This memo records a search among 9 films that contain lead for an electron affinity of 3.56 eV within 0.03 eV, calculating one candidate at a time with r2SCAN+rVV10 in VASP. Structural relaxation was done separately, with PBEsol, prior to these calculations.

Band gap for each candidate, from earlier calculations:

```
candidate        crystal structure                     film  band gap (eV)
Pb4Se3S(110)                P4/mmm                    9.1 Å           0.93
Sn4PbSe5(110)               I4/mmm                   12.0 Å           0.61
BaSn2PbS4(010)                   –  12 Å, Pb at the surface           2.06
SnPbTe2(110)                     –  10 Å, Sn at the surface           0.29
PbSe(001)                rock salt                    9.2 Å           0.95
PbTe(110)                rock salt                    9.1 Å           1.06
CdPbTeSe(11-20)                R3m                    4.3 Å           1.82
PbS(110)                 rock salt                   12.5 Å           1.31
Pb4TeSe2S(100)              I4/mmm                    6.2 Å           1.31
```

The choice of candidate follows a trend seen in earlier results for films that contain lead. There, a larger band gap mostly comes with a smaller electron affinity.

1. Candidate 1: BaSn2PbS4(010). Result: 3.05 eV.
2. The result is below the target, so the next candidate has a smaller band gap: PbSe(001), at 0.95 eV. It gives 3.58 eV.

This crystal meets the target of 3.56 eV within tolerance. The search ends after two runs.